This search concerns Ba6In5N (R-3c). We want the biaxial strain in the (11-20) plane at which its density is 5.256 g/cm³, within 0.010 g/cm³. All runs use PET-OMat-S in UPET. Only the settings -3.6, -2.4, -1.2 and 0 % can be used for the runs.

Run 1 is at -3.6 %. We get 5.478 g/cm³. With -2.4 % we get 5.409 g/cm³. We chose this setting because the last value was too high and stretching a crystal usually lowers its density.

From the last two runs, a straight line points to about +0.3 %. We use 0 %, the nearest available setting. The result is 5.256 g/cm³. We are close enough to 5.256 g/cm³ now, so we stop. In total we made three runs.